Question: at what pressure does the mean nearest-neighbour distance of BaCaCu2O4 (Amm2) reach 2.0441 Å, within 0.0010 Å? I answered this with WC calculations in SIESTA. Only 0, 2, 4 and 8 GPa can be run, and nothing in between.

At 8 GPa the result is 2.0221 Å. Current result: too low. Pressure usually brings the atoms closer together, so the correction points one way, and 2 GPa is the next run. It gives 2.0388 Å. Fitting a line through the last two results puts the target near 0.1 GPa. I ran the nearest setting, 0 GPa: 2.0442 Å. The target was 2.0441 Å, and this result is within the tolerance, which ends the search.